For Al2GaBN4 (P3m1) I looked for the pressure that gives a change in volume per atom of −1.361 %, accepting a deviation of up to 0.200 %. The calculations were done with MACE-MPA-0 in MACE. The settings open to me are 3, 6, 9 and 12 GPa. Nothing in between can be run.

Starting point: 9 GPa, with a result of −4.158 %. This is below the target, but one run alone does not show the trend. The second run, at 12 GPa, gives −5.378 %. A linear estimate from the last two points puts the target near 2.1 GPa. I ran the closest setting, 3 GPa, and got −1.485 %. The result is within tolerance of the target, so no further runs are needed. Total: three runs.

The complete run log, in order of execution, is as follows.

| pressure (GPa) | change in volume (%) |
|---|---|
| 9 | −4.158 |
| 12 | −5.378 |
| 3 | −1.485 |